The task is to find, among 14 crystals of space group Cm that contain oxygen, a crystal whose Young's modulus is 131 GPa, to within 4 GPa. Each candidate is calculated in turn with PBE in VASP 6.6.1.

Each candidate's formation energy has been calculated before, and the values are summarised below.

```
candidate	formation energy (eV/atom)
Y2SiGeO7	-2.934
NaZrTiBiO6	-2.473
In2SiGeO7	-1.932
MgBeO2	-2.563
Sc2TiSiO7	-3.235
CsRbNa2H4O4	-1.266
La4S5O	-2.379
MgGeO3	-1.943
MgBe3O4	-2.602
ZrSnPb2O6	-1.951
MgZn5O6	-1.644
ZrTiPb2O6	-2.412
ZrHfPb2O6	-2.547
Sc2SiGeO7	-2.850
```

In earlier results for crystals of space group Cm that contain oxygen, the formation energy and the Young's modulus have mostly moved in opposite directions, so that a higher formation energy usually means a lower Young's modulus. We follow this pattern when choosing the next candidate.

The search starts with Sc2TiSiO7, which gives 151 GPa. This is too high, so a crystal with a higher formation energy comes next: Y2SiGeO7, with −2.934 eV/atom. It gives 138 GPa. A linear estimate from the two most recent results suggests a formation energy of roughly −2.772 eV/atom. The closest candidate left is Sc2SiGeO7, at −2.850 eV/atom, which yields 157 GPa. Sc2SiGeO7 does not behave as the rule of thumb predicts, since its result moved away from the target. So other factors besides the formation energy play a part, and the search continues. To bring the value down, we go to a higher formation energy. The candidate MgBe3O4, at −2.602 eV/atom, gives 215 GPa. The rule of thumb does not hold for MgBe3O4, whose result lies further from the target. Clearly more than the formation energy counts here, and we continue. Since the result exceeds the target, we turn to a higher formation energy and take MgZn5O6, with −1.644 eV/atom, which gives 113 GPa. A straight line through the last two results puts the target at a formation energy of about −1.813 eV/atom. Of the remaining candidates, In2SiGeO7 comes nearest, with −1.932 eV/atom, and gives 134 GPa. That is close enough to 131 GPa, and the search ends with this crystal.